Here the search is over 10 silicon-doped crystals for a maximum gap near the Fermi level of 1.7 eV, allowing 0.1 eV. The calculations are done one at a time with r2SCAN in the unnamed plane-wave code.

For each candidate we already have the distance to the site's neighbours from earlier calculations:

| candidate | crystal structure | defect | mean distance to neighbours (Å) |
|---|---|---|---|
| WO3 | P4/nmm | Si-doped, cell of 32 atoms | 1.7654 |
| NbInO4 | P2/c | Si-doped, cell of 24 atoms | 1.8583 |
| Al4SbAs2P | P-42m | Si-doped, cell of 64 atoms | 2.4508 |
| ZrO2 | P2_1/c | Si-doped, cell of 24 atoms | 2.2877 |
| AlGa5N6 | Cm | Si-doped, cell of 48 atoms | 1.7781 |
| BaHfN2 | P4/nmm | Si-doped, cell of 32 atoms | 2.5392 |
| Ga7Sb3As3P | P1 | Si-doped, cell of 28 atoms | 2.4893 |
| SrN6 | Fddd | Si-doped, cell of 42 atoms | 1.6479 |
| CuSbS2 | Pnma | Si-doped, cell of 32 atoms | 2.4331 |
| Al6Ge5 | R-3c | Si-doped, cell of 44 atoms | 2.5461 |

Among silicon-doped crystals, the earlier results show a trend: a larger distance to the site's neighbours mostly comes with a smaller maximum gap near the Fermi level. This tells us where to look.

I started with Si-doped NbInO4, whose maximum gap near the Fermi level comes out as 3.2 eV.

The value is above the target. A crystal with a larger distance to the site's neighbours is needed, so I took Si-doped CuSbS2 (distance to the site's neighbours of 2.4331 Å), and it gives 0.3 eV.

That is too low, so the next candidate should have a smaller distance to the site's neighbours: Si-doped ZrO2, with 2.2877 Å. It gives 2.0 eV.

At this point there is nothing left to try. The rule we used, together with the values already in hand, puts the distance to the site's neighbours of the wanted crystal between 2.2877 Å and 2.4331 Å, with 1.7 eV as the aim. None of the untried candidates has a value in that range. For reference, Si-doped ZrO2 came closest at 2.0 eV.